Which of 13 crystals that contain cobalt reaches a Young's modulus of 30.04 GPa, within 6.00 GPa? To answer this, the Young's modulus is computed with SevenNet-0 in SevenNet for one candidate at a time. The following table gives the volume per atom of the candidates, taken from calculations made earlier.

| candidate | volume per atom (Å³) |
|---|---|
| Co3Cu4Pt (P3m1) | 12.167 |
| V2Co (I4/mcm) | 12.698 |
| InCoCu (P3m1) | 14.936 |
| InCo2Ni (I4/mmm) | 13.254 |
| CoRuSn8 (I-4c2) | 23.116 |
| ZnFeCo2 (Heusler) | 11.734 |
| TaCo2Ru (P4/mmm) | 13.060 |
| Fe2Co3Pt3 (P-4m2) | 13.089 |
| Hf2Co (antifluorite) | 19.748 |
| Co6WMo (P-6m2) | 11.580 |
| Y2CoSn8 (P4/mmm) | 24.504 |
| Ti3Co2PdGe3 (Amm2) | 14.433 |
| Fe8CoNi3 (P-3m1) | 10.393 |

Earlier results for crystals that contain cobalt indicate that a larger volume per atom mostly goes with a lower Young's modulus, and the workflow uses this to choose among the candidates. The search starts with InCo2Ni, and the calculation gives 82.78 GPa. With the last result too high, Hf2Co is chosen next for its larger volume per atom of 19.748 Å³. Its calculation gives 30.80 GPa. This crystal is therefore the one the search was looking for, and the search ends after two runs.